I tried to identify which of 9 crystals of space group P-3m1 has a volume per atom matching 20.210 Å³ within 0.600 Å³. For this I ran PBEsol calculations in the unnamed plane-wave code, one candidate at a time. I started from the known mean atomic mass of the candidates, listed below.

| candidate | mean atomic mass (u) |
|---|---|
| TaAl5 | 52.64 |
| Y2O3 | 45.16 |
| Y3Mg2Sn | 72.34 |
| ZnCdC2N4 | 32.23 |
| NbMoN2 | 54.22 |
| TiCuS2 | 43.88 |
| EuZn2P2 | 68.93 |
| Y2Se3 | 82.95 |
| Y2S3 | 54.80 |

I chose the next candidate based on earlier results for crystals of space group P-3m1, where a higher mean atomic mass usually comes with a larger volume per atom. I started with TiCuS2, which gave 14.610 Å³. Since the result was below the target, I moved to a higher mean atomic mass and tried EuZn2P2 (68.93 u), which gave 18.805 Å³. Using the last two results for a linear estimate, I expected the target at a mean atomic mass of about 77.32 u. Among the remaining crystals, Y3Mg2Sn with 72.34 u was the nearest, and its result was 25.773 Å³. In the end, the search gave no crystal in the range I needed. My results and the search rule placed the wanted mean atomic mass between 68.93 u and 72.34 u, and none of the candidates still open to me has a value there. The nearest result I obtained belongs to EuZn2P2, with 18.805 Å³.